**Which pressure gives AlB2N3 (C2/m) the wanted lattice parameter c**

Target: a lattice parameter c of 7.99 Å ± 0.01 Å for AlB2N3 (C2/m), by adjusting the pressure. Calculations: r2SCAN+rVV10, VASP 6.6.1. Settings available for runs: 0, 0.5, 1, 1.5 and 2 GPa. Intermediate values are not covered.

Starting at 0 GPa, the result is 8.12 Å.

The value so far is too high. Since pressure usually shortens the lattice parameters, the next setting is 1 GPa, which gives 8.01 Å.

The direction was right, the step too short. At 2 GPa, further on, the result is 7.92 Å.

The target is bracketed by 1 GPa and 2 GPa. Running at 1.5 GPa yields 7.96 Å.

Between 1 GPa and 1.5 GPa there is no further setting, and the target 7.99 Å lies between their results. Neither is within the tolerance. The closest result is 8.01 Å, from 1 GPa. Interpolating linearly, the target would be met at about 1.20 GPa.